Among 12 crystals that contain scandium, one is sought whose volume per atom is 12.539 Å³, within 0.300 Å³. Each candidate is calculated in turn, using PET-MAD-S 1.6 in UPET. The mean atomic mass is already known for all candidates. It is given in the table below.

<table>
<tr><th>candidate</th><th>structure</th><th>mean atomic mass (u)</th></tr>
<tr><td>RbScF4</td><td>P4/mbm</td><td>34</td></tr>
<tr><td>Sc3B5As8</td><td>Pm</td><td>49</td></tr>
<tr><td>ScZr5VTe2</td><td>Amm2</td><td>90</td></tr>
<tr><td>Sc4N3F3</td><td>C2</td><td>28</td></tr>
<tr><td>ScInAg2F6</td><td>Fm-3m</td><td>49</td></tr>
<tr><td>YSc2InN4</td><td>Pmm2</td><td>44</td></tr>
<tr><td>Sc2GaBN4</td><td>P1</td><td>28</td></tr>
<tr><td>ScZrN2</td><td>R-3m</td><td>41</td></tr>
<tr><td>Rb2ScInF6</td><td>Fm-3m</td><td>44</td></tr>
<tr><td>YSc3Cu4</td><td>Im-3m</td><td>60</td></tr>
<tr><td>Sc4GaN5</td><td>C2/m</td><td>32</td></tr>
<tr><td>ScCuS2</td><td>P3m1</td><td>43</td></tr>
</table>

Among crystals that contain scandium, the mean atomic mass and the volume per atom mostly rise together. So a higher mean atomic mass points to a larger volume per atom. This guides the next choice.

The first calculation is for Sc3B5As8. Its volume per atom is 17.595 Å³. This is too high. So the next candidate should have a lower mean atomic mass. It is Sc2GaBN4, with a mean atomic mass of 28 u. It gives 11.921 Å³. This is too low. So the next candidate should have a higher mean atomic mass. It is Sc4GaN5, with a mean atomic mass of 32 u. It gives 10.948 Å³. The result for Sc4GaN5 goes the wrong way. The mean atomic mass is therefore not the only factor. The search continues. Since the value is too low, I pick ScZrN2, whose mean atomic mass is higher at 41 u. Result: 11.713 Å³. The value is too low. So the search moves to a higher mean atomic mass. The next candidate is YSc2InN4 (44 u), which gives 12.510 Å³. This crystal fits. Five runs were made in all.